# A wanted lattice thermal conductivity at 300 K and where to find it among crystals that contain phosphorus

Our task is to find, among 12 crystals that contain phosphorus, a crystal with a lattice thermal conductivity at 300 K of 23.67 W/(m K), within 1.00 W/(m K). Each candidate is calculated in turn with PET-MAD-S 1.6, using UPET.

The table below gives the transverse speed of sound of every candidate, taken from earlier calculations.

```json
[
  {"candidate": "In7Sb2As4P", "structure": "R3m", "transverse speed of sound (km/s)": 2.1},
  {"candidate": "InSiP", "structure": "R3m", "transverse speed of sound (km/s)": 3.0},
  {"candidate": "Al2GaP3", "structure": "P3m1", "transverse speed of sound (km/s)": 4.0},
  {"candidate": "Ga2InAsP2", "structure": "I-4m2", "transverse speed of sound (km/s)": 2.9},
  {"candidate": "Al2GaSb2P", "structure": "Cm", "transverse speed of sound (km/s)": 2.8},
  {"candidate": "Al2Ga2SbP3", "structure": "Amm2", "transverse speed of sound (km/s)": 3.2},
  {"candidate": "GaIn2P3", "structure": "Imm2", "transverse speed of sound (km/s)": 2.8},
  {"candidate": "GaIn2As2P", "structure": "I-4m2", "transverse speed of sound (km/s)": 2.4},
  {"candidate": "Al2GaIn2P5", "structure": "R3m", "transverse speed of sound (km/s)": 3.2},
  {"candidate": "AlGa5As2P4", "structure": "P3m1", "transverse speed of sound (km/s)": 3.3},
  {"candidate": "B3SbAsP", "structure": "P3m1", "transverse speed of sound (km/s)": 4.7},
  {"candidate": "Al3P2N", "structure": "Imm2", "transverse speed of sound (km/s)": 5.0}
]
```

Within crystals that contain phosphorus, earlier results show that a higher lattice thermal conductivity at 300 K is mostly found together with a higher transverse speed of sound, and we let this guide the choice. For the first candidate, Al3P2N, the lattice thermal conductivity at 300 K comes to 55.72 W/(m K). Since the result is too high, Al2GaP3 comes next. Its transverse speed of sound of 4.0 km/s is lower. The calculation gives 50.08 W/(m K). This is too high, so a crystal with a lower transverse speed of sound is chosen next: Al2Ga2SbP3, with a transverse speed of sound of 3.2 km/s. It gives 24.00 W/(m K). The result lies close enough to the target of 23.67 W/(m K), and this crystal is therefore the one sought.